To find a crystal among 10 crystals of space group C2/m that contain tin with a density of 5.409 g/cm³, within 0.200 g/cm³, the candidates were calculated one by one with PET-OMAD-S, using UPET. The table below gives the mean atomic mass of every candidate, which was known beforehand.

<table>
<tr><th>candidate</th><th>mean atomic mass (u)</th></tr>
<tr><td>Ge3SnS4</td><td>58.1</td></tr>
<tr><td>Ni3Sn2Sb2</td><td>93.9</td></tr>
<tr><td>Ag2Pd3Sn</td><td>109.0</td></tr>
<tr><td>Ge2Sn</td><td>88.0</td></tr>
<tr><td>Sn4TeSe2S</td><td>99.1</td></tr>
<tr><td>Na2MgSnSe4</td><td>63.1</td></tr>
<tr><td>GeSn4PbSe6</td><td>102.4</td></tr>
<tr><td>GeSn4PbTe6</td><td>126.7</td></tr>
<tr><td>Ge3SnC4</td><td>48.1</td></tr>
<tr><td>ZnAl4SnO8</td><td>30.0</td></tr>
</table>

The choice was guided by earlier results for crystals of space group C2/m that contain tin, in which a higher mean atomic mass mostly went with a higher density. First, Na2MgSnSe4 was calculated, with a result of 4.526 g/cm³. Since the result was too low, the next candidate was chosen with a higher mean atomic mass. This was Ni3Sn2Sb2 (93.9 u), which gave 8.780 g/cm³. Since the result was too high, the next candidate was chosen with a lower mean atomic mass. This was Ge2Sn (88.0 u), which gave 5.511 g/cm³. This was the crystal that had been sought, and the search ended there.